## Searching crystals that contain antimony for a target effective hole mass

The question is which of 8 crystals that contain antimony reaches an effective hole mass of 0.321 mₑ, within 0.008 mₑ. I compute the candidates one by one with vdW-DF-cx in SIESTA. I used structures that had been relaxed beforehand with PBE.

The band gap of each candidate is known from earlier calculations and is listed below.

| candidate | structure | band gap (eV) |
|---|---|---|
| Sr4AlSbO8 | C2/m | 2.3 |
| Al4InSb5 | Imm2 | 0.9 |
| Al7Sb2As2P3 | P1 | 1.3 |
| Al7Sb3AsP3 | P1 | 1.2 |
| Al7SbAs3P3 | P1 | 1.4 |
| Al7Sb4P3 | C2 | 1.2 |
| GaAlSb2 | Cm | 0.5 |
| Al4SbAs2P | Amm2 | 0.7 |

In earlier results for crystals that contain antimony, the effective hole mass mostly rises with the band gap, so a larger band gap points to a larger effective hole mass. I picked candidates on that basis.

1. I start with Al7Sb3AsP3, whose effective hole mass comes out at 0.308 mₑ.
2. To bring the value up, I pick Al7Sb2As2P3, with a larger band gap (1.3 eV), and get 0.320 mₑ.

So this crystal is the one I was looking for, found after two runs.